This section seeks the strain along [0001] under uniaxial stress that brings the density of HfTiCrN3 (P3m1) to 8.81 g/cm³ within 0.01 g/cm³, using a series of SevenNet-l3i5 calculations in SevenNet. The set of settings at which calculations were possible is limited to -2.4, -1.2, 0, +1.2 and +2.4 %.

A first run is made at 0 %, giving 8.85 g/cm³.

The value obtained so far is too high. Since stretching a crystal usually lowers its density, the next run uses +2.4 %, which gives 8.78 g/cm³.

The last two results, joined by a straight line, indicate a setting of about +1.4 %. The next run uses the closest available value, +1.2 %, and gives 8.81 g/cm³.

With this result inside the tolerance, the search is complete after three runs.